## Finding the biaxial strain in the (001) plane at which Si2GeO6 (C222) reaches a target mean nearest-neighbour distance

In this exercise, we look for the biaxial strain in the (001) plane at which Si2GeO6 (C222) has a mean nearest-neighbour distance of 1.6242 Å, to within 0.0007 Å. The calculations use PBEsol in VASP. Keep in mind that runs exist for -3, -1.5, 0, +1.5 and +3 % only.

We start at -1.5 % and get 1.6272 Å. At this point the result is too high, and stretching a crystal usually moves its atoms apart. The search therefore continues with -3 %, which yields 1.6245 Å. This meets the target: at -3 % the result is 1.6245 Å, after two runs in total.